## Search among crystals of space group Fm-3m for a target minimum direct gap

The minimum direct gap was to come to 3.19 eV, within 0.10 eV, for one of 14 crystals of space group Fm-3m. The candidates were calculated singly with HSE06 in VASP. Before these calculations, the structures had been relaxed with PBE. The candidates, with their mean atomic mass as already known:

\begin{tabular}{lr}
\hline
candidate & mean atomic mass (u) \\
\hline
Cs2SnI6 & 127.3 \\
K2PtH6 & 31.0 \\
Rb2TiCl6 & 47.9 \\
Sr2HfTiO6 & 49.8 \\
SrTi2PbO6 & 48.7 \\
ScPb2BiO6 & 76.4 \\
Ba2HfTiO6 & 59.7 \\
K2SiF6 & 24.5 \\
Cs2ScAgCl6 & 63.1 \\
Cs2NiF6 & 48.7 \\
K2TaNbO6 & 44.8 \\
K2TiCl6 & 37.6 \\
Na2YAuI6 & 109.3 \\
Cs2CdFeC6N6 & 36.9 \\
\hline
\end{tabular}

Among crystals of space group Fm-3m, earlier results had shown that the minimum direct gap was mostly smaller where the mean atomic mass was higher. The candidates were picked with this in mind. The first candidate was Sr2HfTiO6, with a minimum direct gap of 3.99 eV. The result was too high. Next came Ba2HfTiO6, with a higher mean atomic mass of 59.7 u, which gave 3.89 eV. The value was above the target. A higher mean atomic mass was needed, and ScPb2BiO6, at 76.4 u, gave 3.24 eV. This was the crystal that was sought, and the search stopped after three runs.